The shear modulus of YB2 (P6/mmm) is to be brought to 180.99 GPa, within 1.00 GPa, by adjusting the pressure. All runs use PBEsol in VASP 6.6.1. Only the settings 0, 4, 8 and 12 GPa are accessible to the calculations.

The run at 4 GPa returns 169.97 GPa.

A second run is needed to find the direction, the first value being too low. It is made at 0 GPa and gives 161.59 GPa.

A straight line through the last two runs reaches the target at about 9.3 GPa. The nearest available setting, 8 GPa, gives 177.45 GPa.

The change was in the right direction but insufficient. Continuing to 12 GPa yields 183.81 GPa.

Although the target of 180.99 GPa lies between the results for the neighbouring settings 8 GPa and 12 GPa, neither is within the tolerance. The closest result belongs to 12 GPa, namely 183.81 GPa. By linear interpolation, the target would be reached at approximately 10.2 GPa.